## Results of the maximum lasting d-shell moment search over crystals of space group P4/mmm

Among 11 crystals of space group P4/mmm, I looked for one with a maximum lasting d-shell moment of 3.31 μB, within 0.10 μB, calculating one at a time with PBEsol+DMFT in w2dynamics. Before these calculations, I relaxed the structures with r2SCAN. The calculations assume a paramagnet at 600 K.

Here is the maximum instantaneous d-shell moment for each candidate, taken from earlier calculations:

| candidate | max. instantaneous moment of a d shell (μB) |
|---|---|
| Ti2TaBi | 1.7 |
| TaPd | 0.8 |
| In2Rh | 1.1 |
| Mn3GaCo4 | 3.5 |
| VGa | 1.8 |
| NbCo6Mo | 1.8 |
| SrCo3O4 | 2.9 |
| NbAl3Mo4 | 1.8 |
| Ru4SiGe | 1.5 |
| Mn4Al5Co | 3.0 |
| Mn4Ga5Ni | 3.2 |

Earlier results for crystals of space group P4/mmm show that those with a larger maximum instantaneous d-shell moment mostly have a larger maximum lasting d-shell moment as well, so I used that to guide the choice. First up was In2Rh, with a result of 0.05 μB. The value was below the target. Going to a larger maximum instantaneous d-shell moment meant Mn4Ga5Ni, at 3.2 μB, which gave 2.81 μB. Since the result was too low, I moved to a crystal with a larger maximum instantaneous d-shell moment, Mn3GaCo4 (3.5 μB), and got 3.35 μB. Since this is within the tolerance, this crystal is the answer, found after three runs.